## Which of the crystals that contain germanium comes closest to the target band gap

Which of 11 crystals that contain germanium has a band gap of 2.9 eV, within 0.1 eV? To answer this, we calculated the band gap of the candidates one at a time, with PBEsol+D3(BJ) in GPAW. The geometries entering these calculations come from an earlier relaxation with HSE06.

The mean atomic mass of every candidate is already known and is listed in the table below.

| candidate | mean atomic mass (u) |
|---|---|
| BaGeF6 (R-3m) | 40 |
| MgGeO3 (Cmcm) | 29 |
| GeSe2 (P4_12_12) | 77 |
| GePb3O4 (I4mm) | 95 |
| GeO2 (P4_12_12) | 35 |
| Cu4SiGeS6 (P1) | 46 |
| GeS2 (P4_12_12) | 46 |
| In2Ge2O7 (C2/m) | 44 |
| GeTe2 (P4_12_12) | 109 |
| Zn3SiGe2P6 (C2) | 46 |
| Mg2GeSnO6 (C2/m) | 34 |

Earlier results for crystals that contain germanium show that those with a higher mean atomic mass mostly have a smaller band gap, and this was used to guide the choice of candidates. For GePb3O4, the first candidate, the band gap turned out to be 1.3 eV. As that fell short of the target, GeSe2 followed, a crystal with a lower mean atomic mass (77 u), and it gave 1.1 eV. Against our expectation, GeSe2 took us further from the target, which shows that the mean atomic mass is not the only factor involved. The search went on nonetheless. With the value below the target, we moved to Cu4SiGeS6, whose mean atomic mass of 46 u is lower, and found 0.6 eV. The result for Cu4SiGeS6 moved away from the target, contrary to the rule of thumb, so the mean atomic mass is evidently not all that counts. We continued the search from there. Since the value lay below the target, the next candidate was Mg2GeSnO6, which has a lower mean atomic mass of 34 u, and its calculation returned 2.5 eV. From a linear estimate based on the last two results we expected the target near a mean atomic mass of 31 u, so we took MgGeO3, the closest remaining candidate at 29 u, and obtained 2.9 eV. With this result the sought crystal had been found, and no further candidates were examined.